The 10 candidates are crystals of space group P3m1, and the aim is a minimum direct gap of 0.63 eV within 0.06 eV. Calculations use PBEsol in Quantum ESPRESSO, one candidate per run.

Values of volume per atom from earlier calculations are given for each candidate in the table below.

| candidate | volume per atom (Å³) |
|---|---|
| Al4GaInAs6 | 23.696 |
| AlBSbP | 19.256 |
| YInO3 | 12.774 |
| AlB2PN2 | 9.502 |
| Al4Sb3As | 27.523 |
| AlIn3AsP3 | 24.688 |
| Ga2BP3 | 17.165 |
| Mg2Cd2SeS3 | 24.499 |
| MgZn3S4 | 19.957 |
| ScAl2Ga3P6 | 21.030 |

The choice was guided by earlier results for crystals of space group P3m1: where the volume per atom is larger, the minimum direct gap is mostly smaller.

1. A first calculation, for AlB2PN2, gives 1.14 eV.
2. The value lies above the target. A larger volume per atom is therefore sought, and Ga2BP3, at 17.165 Å³, gives 0.87 eV.
3. A straight line through the last two points meets the target at a volume per atom of about 23.977 Å³. Al4GaInAs6 is taken as nearest, at 23.696 Å³, and gives 0.61 eV.

The target of 0.63 eV is met by this crystal. The search is complete after three runs.